Among 14 crystals of three elements, a crystal with a maximum zone-centre phonon frequency without LO shift of 735 cm⁻¹, within 20 cm⁻¹, is sought. Each maximum zone-centre phonon frequency without LO shift comes from a PET-OMAD-S calculation in UPET 0.3.1, done one candidate after another.

From earlier calculations, the mean nearest-neighbour distance is known for every candidate:

| candidate | mean nearest-neighbour distance (Å) |
|---|---|
| HfNb4N5 (I4/m) | 2.168 |
| ZrTa2N3 (P-62m) | 2.141 |
| ZrHfN2 (R-3m) | 2.247 |
| MgScAg2 (Heusler) | 2.881 |
| TaMo3N4 (C2/m) | 2.154 |
| Zr5SiN8 (R-3m) | 2.044 |
| Ga6AsP5 (Cm) | 2.359 |
| MgScAu2 (Heusler) | 2.857 |
| TiCoSi (Pnma) | 2.368 |
| HfZnCu2 (Heusler) | 2.637 |
| Ca2MgTe3 (P-3m1) | 3.052 |
| Al2CuAg (P2/m) | 2.668 |
| RbYAl8 (C2/m) | 2.740 |
| NbAl2Ru3 (P4/mmm) | 2.615 |

Among crystals of three elements, a larger mean nearest-neighbour distance has mostly gone with a lower maximum zone-centre phonon frequency without LO shift in earlier results. The search uses this as a guide.

Starting with RbYAl8, the maximum zone-centre phonon frequency without LO shift comes out as 377 cm⁻¹. ZrTa2N3 follows, as its mean nearest-neighbour distance of 2.141 Å is smaller and the last result was too low. The result is 731 cm⁻¹. This is within the tolerance of the target, so this crystal is the one sought.